## Finding a match for a given formation energy in crystals of space group C2/m

Which of these 12 crystals of space group C2/m has a formation energy of −1.341 eV/atom, within 0.100 eV/atom? We calculate the formation energy one candidate at a time, using LDA in CP2K 2026.2.

From earlier calculations, the volume per atom of every candidate is known. It is listed below.

```json
[
  {"candidate": "Co3Ni2Si10", "volume per atom (Å³)": 12.302},
  {"candidate": "GeSnBi4Te8", "volume per atom (Å³)": 31.696},
  {"candidate": "GaB2N3", "volume per atom (Å³)": 10.271},
  {"candidate": "GaIn3Cu4O8", "volume per atom (Å³)": 12.767},
  {"candidate": "ScGaO3", "volume per atom (Å³)": 10.695},
  {"candidate": "YSc2AlN4", "volume per atom (Å³)": 11.085},
  {"candidate": "Al2O3", "volume per atom (Å³)": 9.124},
  {"candidate": "MgCdCl4", "volume per atom (Å³)": 22.243},
  {"candidate": "SbAsTe2Se", "volume per atom (Å³)": 27.660},
  {"candidate": "Bi4Te3S3", "volume per atom (Å³)": 29.696},
  {"candidate": "Ga3Ge", "volume per atom (Å³)": 17.655},
  {"candidate": "Cd2Si2Te3S3", "volume per atom (Å³)": 22.723}
]
```

In earlier results for crystals of space group C2/m, volume per atom and formation energy mostly rise together. A larger volume per atom points to a higher formation energy. The next candidate is picked on that basis. The first run is on Cd2Si2Te3S3. It gives −0.241 eV/atom. Too high. We choose GaIn3Cu4O8, with a smaller volume per atom of 12.767 Å³. It gives −1.334 eV/atom. The target was −1.341 eV/atom. This crystal meets it, so the search stops.